Calculations with r2SCAN in the unnamed plane-wave code are used to find the shear strain between [0001] and [1-100] at which the Fermi velocity of WN (WC type) matches 7.072 ×10⁵ m/s, with a tolerance of 0.050 ×10⁵ m/s. Runs were possible at 0, +2.25, +4.5 and +6.75 % only, and the discussion below is confined to these settings.

The search begins at +2.25 %, where the result is 7.184 ×10⁵ m/s. This value is above the target, and a single run does not reveal in which direction the setting should change. A second calculation is therefore made at +4.5 %, giving 6.941 ×10⁵ m/s. Although the target of 7.072 ×10⁵ m/s falls between the results obtained for +2.25 % and +4.5 %, which are neighbouring settings, neither result lies within the tolerance. Of the two, +2.25 % comes closest, giving 7.184 ×10⁵ m/s. A straight line drawn between the two results would meet the target at roughly +3.3 %.